The aim is to find which of 9 crystals of three elements has a density of 4.7 g/cm³ to within 0.3 g/cm³. Candidates are taken one at a time and calculated with PBEsol in VASP 6.6.1. The table below lists the mean atomic mass of each candidate, which is already known.

```
candidate  structure  mean atomic mass (u)
Ga4SbN3         Amm2                    55
VGaPt2       Heusler                   128
Fe3Co2Pd7      P-4m2                    86
NbRh6Mo        P-6m2                   101
NaAgCl2       P4/mmm                    50
Zr4MnAl7        Amm2                    51
Eu3In4Pt4      I-43m                   154
TiWO5         Pmc2_1                    45
TlMo3Te3      P6_3/m                   125
```

Earlier results suggest a useful rule for crystals of three elements: those with a higher mean atomic mass mostly have a higher density. The search followed this rule.

For NbRh6Mo, the first candidate, the calculated density is 12.0 g/cm³.

Too high, so we move to a lower mean atomic mass. The candidate TiWO5 has 45 u and gives 4.6 g/cm³.

This crystal therefore meets the requirement, which completes the search after two runs.